CdO (zinc blende): the share of Cd replaced by Zn that gives a chosen longitudinal speed of sound

At which share of Cd replaced by Zn does the longitudinal speed of sound of CdO (zinc blende) come to 4.284 km/s? The tolerance is 0.070 km/s. Runs are done with PBE in VASP. Calculations can be done for 0, 25, 50, 75 and 100 % and for no other settings.

The first run is at 25 %. It gives 4.582 km/s. The value lies above the target. A second run at 50 % should show the direction. It gives 4.921 km/s. Drawing a straight line through the two latest runs points to about 3 %. So the next run is at 0 %, which gives 4.328 km/s. The value is within the tolerance. The target was 4.284 km/s. Runs made: three runs.